**Finding the biaxial strain in the (0001) plane that gives Co5Cu (P-6m2) a chosen in-plane stress**

At what biaxial strain in the (0001) plane does the in-plane stress of Co5Cu (P-6m2) reach 4.6 GPa, within 1.0 GPa? We answer this with calculations using MEAM in LAMMPS 22 Jul 2025. Only the following settings are available for runs: -3, -1.5, +1.5 and +3 %.

The run at +3 % comes first and gives 8.7 GPa. At this stage the value is too high. Physics helps with the next step: more stretching needs more tensile stress. We therefore choose +1.5 %, which gives 4.8 GPa. Since this is within the tolerance, the search is finished after two runs.